Among 12 films with (010) faces, the one with a work function of 5.233 eV, within 0.050 eV, is sought. The work function is calculated for one candidate at a time with PBEsol in GPAW 26.7.0.

For each candidate, the mean nearest-neighbour distance has been obtained in earlier calculations. These values are collected in the table below.

| candidate | crystal structure | film | mean nearest-neighbour distance (Å) |
|---|---|---|---|
| MnFeB2(010) | Pmc2_1 | 4.0 Å | 1.869 |
| MoSi2C3(010) | Imm2 | 9.6 Å | 1.845 |
| YAlGe(010) | Cmcm | 20.6 Å | 2.790 |
| WSiGe(010) | Cm | 6.9 Å | 2.545 |
| ZrRuP(010) | Pnma | 3.9 Å | 2.418 |
| Ga(010) | Cmce | 3.8 Å | 2.628 |
| TaWC2(010) | C2/m | 6.2 Å | 2.084 |
| CuSe2(010) | Pnnm | 12.2 Å | 2.410 |
| FeNiB2(010) | Pmc2_1 | 11.7 Å | 1.926 |
| FeB4(010) | Pnnm | 13.2 Å | 1.745 |
| PdGe(010) | Pnma | 5.3 Å | 2.458 |
| AlB2AsP2(010) | Imm2 | 5.2 Å | 2.071 |

For films with (010) faces, a larger mean nearest-neighbour distance has been found in earlier results to go mostly with a smaller work function, and the selection was guided accordingly.

1. For PdGe(010), the first candidate, the work function is calculated to be 4.558 eV.
2. Since the value is too low, the search moves to a smaller mean nearest-neighbour distance. For TaWC2(010), with 2.084 Å, 4.457 eV is obtained.
3. The rule of thumb is not followed by TaWC2(010), whose result moved away from the target. Factors other than the mean nearest-neighbour distance therefore play a role, and the search is continued. With the result below the target, FeB4(010) is selected next for its smaller mean nearest-neighbour distance of 1.745 Å. This yields 5.761 eV.
4. Based on a straight line through the last two values, the target lies at a mean nearest-neighbour distance of approximately 1.882 Å. The closest candidate not yet calculated is MnFeB2(010), at 1.869 Å, and its result is 4.996 eV.
5. Assuming a linear relation between the last two points, the target corresponds to a mean nearest-neighbour distance of roughly 1.831 Å. Among the candidates left, MoSi2C3(010) is closest at 1.845 Å, and it yields 5.240 eV.

As this value lies within the tolerance of the target, the search among the crystals was concluded with this candidate.